### Using the biaxial strain in the (0001) plane to reach a target strain normal to the plane for AlGaO3 (R-3)

In this example, the question is at which biaxial strain in the (0001) plane the strain normal to the plane of AlGaO3 (R-3) reaches −1.0 %, within 0.2 %. To answer it, we run calculations with PBEsol in VASP. For this question, the allowed settings are -3, -1.5, +1.5 and +3 %. A run at any other setting is not possible.

At −3 %, the first run comes out at 2.0 %. So far the value is too high. Since a crystal that is stretched in a plane usually gets thinner across it, the next setting should lie on the side this points to, so we try +1.5 %. It gives −0.9 %. Here the search is complete: +1.5 % gives −0.9 %, which meets the target. In total, two runs were needed.